# Screening crystals of four elements for a target volume per atom

Goal: a volume per atom of 11.5 Å³, within 0.4 Å³, among 10 crystals of four elements. One candidate per run, calculated with PBEsol in Quantum ESPRESSO. The following table gives the mean atomic mass of every candidate, known in advance.

| candidate | structure | mean atomic mass (u) |
|---|---|---|
| LaCuPS | P4/nmm | 66.4 |
| Sc2AlGaO6 | R3 | 28.3 |
| Ba2SrNb2O8 | R-3m | 52.0 |
| TiPd2IrSi4 | Pm | 70.7 |
| LiGaPb2O6 | P-31m | 58.7 |
| TiNbGeC | R3m | 56.4 |
| Mg3Zn2CdTe6 | Cm | 90.1 |
| GaAgSeS | I2_12_12_1 | 72.2 |
| ZrHfPd2Si4 | Pm | 74.4 |
| Ti2TaSi3C6 | P3m1 | 36.1 |

Among crystals of four elements, earlier results show that a higher mean atomic mass mostly goes with a larger volume per atom. This guides the choice of candidates. First, ZrHfPd2Si4 is calculated. Its volume per atom is 15.9 Å³. Since the value is too high, the next candidate is LiGaPb2O6, whose mean atomic mass is lower (58.7 u). Result: 11.8 Å³. The search stops here, since this crystal matches 11.5 Å³.